### Screening crystals that contain iodine for a chosen maximum zone-centre phonon frequency without LO shift

Which of 11 crystals that contain iodine has a maximum zone-centre phonon frequency without LO shift of 229 cm⁻¹, within 4 cm⁻¹? The search answers this by calculating one candidate at a time with rev-vdW-DF2 in VASP.

For each candidate, the mean nearest-neighbour distance is already known from previous calculations. The table collects these values.

| candidate | structure | mean nearest-neighbour distance (Å) |
|---|---|---|
| AsI3 | P6_3 | 2.6449 |
| MgI2 | CdI2 type | 2.9287 |
| NiI2 | CdI2 type | 2.7213 |
| NiI2 | R-3m | 2.7213 |
| Ag2PbAsI | P3m1 | 2.7548 |
| SiI4 | P-43m | 2.4601 |
| HgI | I4/mmm | 2.7354 |
| Hg2ICl | I4mm | 2.5997 |
| GeI4 | P-43m | 2.5465 |
| SnI4 | P-43m | 2.7146 |
| CdI2 | CdI2 type | 3.0114 |

Among crystals that contain iodine, a larger mean nearest-neighbour distance mostly goes with a lower maximum zone-centre phonon frequency without LO shift. The search uses this to pick candidates.

A first calculation for NiI2 (R-3m) yields a maximum zone-centre phonon frequency without LO shift of 161 cm⁻¹. This is below the target. The next crystal is GeI4, whose mean nearest-neighbour distance of 2.5465 Å is smaller. It gives 230 cm⁻¹. This value is close enough to the target. No further crystal is checked.